Question: which of 8 crystals of space group P6_3/mmc that contain silicon has a maximum atomic spin moment of 2.31 μB, within 0.08 μB? The maximum atomic spin moment is calculated one candidate at a time with PBEsol in VASP. Earlier calculations give the density of states near the Fermi level of each candidate:

| candidate | DOS within 0.2 eV of the Fermi level (states/eV per atom) |
|---|---|
| V3Si | 1.434 |
| MnCoSi | 0.798 |
| Fe2Si | 0.991 |
| CoNiSi | 0.730 |
| Fe3Si | 1.161 |
| VPtSi | 0.948 |
| Mn3Si | 1.391 |
| MnNiSi | 0.599 |

Among crystals of space group P6_3/mmc that contain silicon, a higher density of states near the Fermi level has mostly gone with a smaller maximum atomic spin moment in earlier results. The search uses this to pick candidates. Run 1, MnCoSi: 2.12 μB. Too low, so a crystal with a lower density of states near the Fermi level is next: CoNiSi (density of states near the Fermi level 0.730 states/eV per atom). It gives 0.20 μB. CoNiSi does not follow the trend in density of states near the Fermi level and moves away from the target. Proceeding with the remaining candidates. To bring the value up, MnNiSi is chosen for its lower density of states near the Fermi level (0.599 states/eV per atom). Result: 2.27 μB. This crystal is the one that was looked for, and the search ends.